The goal is a band gap of 0.970 eV for WS2 (R3m), within 0.007 eV. We change the biaxial strain in the (0001) plane and calculate the band gap with LDA, using Elk 10.4.9. The structures used here come from an earlier relaxation with PBE+D3(BJ), which is another method. Pick the setting from this list: -4.5, -3, -1.5 and 0 %. Other values cannot be run.

The first run is at 0 %. It gives 0.826 eV. The first setting was at the edge of the range. Its result is too low. The remaining settings all lie on one side of it. Next comes -1.5 %, which gives 0.856 eV.

The step helped, but not enough. The next run is further on, at -3 %. It gives 0.905 eV. A straight line through the last two runs reaches the target at about -5.0 %. The nearest available setting is -4.5 %. It gives 0.974 eV. That meets the target of 0.970 eV. No more runs are needed.